This search varies the pressure for Si2N2O (Cmc2_1). The target mean nearest-neighbour distance is 1.6691 Å, within 0.0005 Å. Each run is a calculation with PBEsol in VASP. Runs are possible only at 0, 1.5, 3 and 6 GPa.

First run at 6 GPa. Result: 1.6618 Å. Result so far: too low. From physics, pressure usually brings the atoms closer together. The search therefore continues with 1.5 GPa, which gives 1.6680 Å. The last two runs define a straight line. It meets the target near 0.7 GPa. The closest setting is 0 GPa, which gives 1.6706 Å. The search ends without a match. The target 1.6691 Å lies between the results for 0 GPa and 1.5 GPa. These are neighbouring settings. Both results miss the tolerance. Setting 1.5 GPa comes closest, at 1.6680 Å. Linear interpolation gives about 0.9 GPa.